## Selection by work function from films with (001) faces that contain germanium

The task in this entry is to find, among 13 films with (001) faces that contain germanium, one whose work function is 4.62 eV within 0.03 eV. Each candidate is calculated separately with PBEsol in GPAW. I list the mean nearest-neighbour distance of each candidate as found in earlier calculations.

```
candidate      crystal structure                    film  mean nearest-neighbour distance (Å)
HfTa2Ge6(001)               C222                  13.7 Å                                 2.66
NiRuSiGe(001)               P2_1                   4.6 Å                                 2.34
NiRuGe2(001)                P2_1                   9.5 Å                                 2.38
BaPtGe(001)                P2_13                  10.1 Å                                 2.64
Ta2NbGe6(001)               C222                   6.7 Å                                 2.64
TiSiGe(001)                 C2/c                   6.5 Å                                 2.57
Ni3SiGe2(001)                  –  9 Å, Si at the surface                                 2.29
RuGe(001)                  P2_13                   4.8 Å                                 2.39
PtGe2(001)                  Pnnm                  11.7 Å                                 2.46
Pt2Ge3(001)                 Pnma                   9.3 Å                                 2.46
MoGe2(001)                  Pnma                  17.1 Å                                 2.57
HfGe2(001)                  Cmcm                   3.8 Å                                 2.62
TaSiGe(001)                   C2                  13.3 Å                                 2.57
```

I choose candidates with the help of earlier results for films with (001) faces that contain germanium: in these, the mean nearest-neighbour distance and the work function mostly move in opposite directions, so a larger mean nearest-neighbour distance points to a smaller work function.

The first candidate is Ta2NbGe6(001), and its work function comes out as 4.38 eV. That is too low, so I turn to a crystal with a smaller mean nearest-neighbour distance: TiSiGe(001), whose mean nearest-neighbour distance is 2.57 Å. It gives 4.01 eV. Contrary to the rule of thumb, TiSiGe(001) lands further from the target. The mean nearest-neighbour distance evidently does not decide everything, and the search goes on. To bring the value up I take RuGe(001), whose mean nearest-neighbour distance of 2.39 Å is smaller. It yields 4.73 eV. Since the result lies above the target, I choose a candidate with a larger mean nearest-neighbour distance. It is PtGe2(001) (2.46 Å), and the result is 4.63 eV. This crystal meets the target of 4.62 eV, so the search ends here.